# Worked example: choosing from single layers by electron affinity

The task is to find, among 11 single layers, a crystal whose electron affinity is 4.0 eV within 0.1 eV. Each candidate is calculated in turn with r2SCAN+rVV10, using VASP. It should be borne in mind that the atomic positions and cell shapes come from a prior relaxation with r2SCAN+D3(BJ). The table below gives the band gap of each candidate, taken from earlier calculations.

<table>
<tr><th>candidate</th><th>band gap (eV)</th></tr>
<tr><td>Bi2Se3</td><td>1.2</td></tr>
<tr><td>Bi2Te3</td><td>1.3</td></tr>
<tr><td>AlHO2</td><td>5.0</td></tr>
<tr><td>Bi2S3</td><td>1.4</td></tr>
<tr><td>SbAsI6</td><td>2.3</td></tr>
<tr><td>PtSn2S6</td><td>1.7</td></tr>
<tr><td>ZrHf3Se8</td><td>0.9</td></tr>
<tr><td>WMoS4</td><td>1.9</td></tr>
<tr><td>Sb4Te5Se</td><td>0.7</td></tr>
<tr><td>Zr2HfSnS8</td><td>1.3</td></tr>
<tr><td>Ga2SeS</td><td>2.7</td></tr>
</table>

For single layers, earlier results indicate that the electron affinity is mostly smaller where the band gap is larger. We let this steer the search.

1. The first candidate is WMoS4, whose electron affinity comes out at 4.2 eV.
2. Too high, so a larger band gap is wanted. We take SbAsI6 (2.3 eV), which yields 4.0 eV.

That matches the target of 4.0 eV, so this crystal is the one sought.